## Matching a required minimum direct gap within crystals of two elements

The task is to find, among 11 crystals of two elements, one whose minimum direct gap equals 8.9 eV within 0.2 eV. Each candidate is calculated in turn with ABINIT 10.8.3 at the AM05 level.

The mean nearest-neighbour distance of each candidate is known from earlier calculations and is listed in the following table.

| candidate | mean nearest-neighbour distance (Å) |
|---|---|
| BaO2 (I4/mmm) | 1.88 |
| BeS (wurtzite) | 2.10 |
| BaO (rock salt) | 2.77 |
| BN (NiAs type) | 1.75 |
| HfO2 (P4_2/nmc) | 2.06 |
| PbSe (rock salt) | 3.06 |
| CsBr (rock salt) | 3.67 |
| MgH2 (rutile) | 1.94 |
| MgTe (wurtzite) | 2.80 |
| BN (zinc blende) | 1.56 |
| SnO2 (rutile) | 2.07 |

Among crystals of two elements, those with a larger mean nearest-neighbour distance have mostly been found to have a smaller minimum direct gap. The choice is guided accordingly.

A first calculation is made for PbSe, giving 0.3 eV. Since the result is too low, a smaller mean nearest-neighbour distance is required. The candidate BN (zinc blende) (1.56 Å) gives 8.8 eV. BN (zinc blende) meets the target with 8.8 eV, after two runs.